### Reaching a target Poisson's ratio in SiC (wurtzite) through the pressure

To find the pressure at which SiC (wurtzite) has a Poisson's ratio of 0.181 (within 0.001), I ran PBEsol calculations in VASP 6.6.1. Calculations can only be done at 0, 2, 4 and 6 GPa.

The first run is at 0 GPa and gives 0.174. The first result, taken at the outermost setting, was under the target. The search can only move one way from there, so 2 GPa followed, giving 0.181. The search ends at 2 GPa, where the value of 0.181 meets the target. It needed two runs.